For BaTe (rock salt), the thickness of a film with (110) faces giving a surface energy of 0.702 J/m², within 0.005 J/m², was sought. The runs used PET-OMAD-S+D3(BJ) in UPET 0.3.1. Runs were available for 4.9, 9.8, 14.7 and 19.7 Å, and only for these.

Starting at 4.9 Å, the calculation returned 0.627 J/m².

The first run used a setting at one end of the range and gave a value that was too low. The search therefore moved to the only side left and tried 9.8 Å, which gave 0.705 J/m².

This lay close enough to 0.702 J/m², and the search was ended after two runs.